The search covers 13 crystals that contain nitrogen, looking for a band gap of 4.625 eV within 0.100 eV. I calculated the band gap for one candidate at a time, with r2SCAN in the unnamed code. The crystal structures themselves had been relaxed beforehand with a different method, PBE.

For each candidate, the mean atomic mass is already known, as listed below.

```
candidate          mean atomic mass (u)
YIn2BN4 (I4/mmm)                  48.17
Si3N4 (I-43d)                     20.04
AlGa2In3N6 (Cm)                   49.58
ZrTi3TaN5 (I4mm)                  48.58
NbMoN2 (R-3m)                     54.22
Hf2TiCN2 (Imm2)                   74.15
WN (WC type)                      98.92
Sc3Ga2N5 (C2/m)                   34.43
NbCr2RuCN (Pm)                    54.00
ScAl2Ga2InN6 (Cm)                 36.44
Sc3Al2N5 (C2/m)                   25.89
TiMoN2 (P6_3/mmc)                 42.96
ZrSi5N8 (Pm)                      24.55
```

The choice is guided by earlier results for crystals that contain nitrogen: in those, a higher mean atomic mass mostly came with a smaller band gap.

Starting with ZrTi3TaN5, the calculated band gap is 0.000 eV. This is less than the target, which points toward a lower mean atomic mass. Si3N4, with 20.04 u, gives 4.649 eV. This is close enough to the target of 4.625 eV, so the search ends here, after two runs.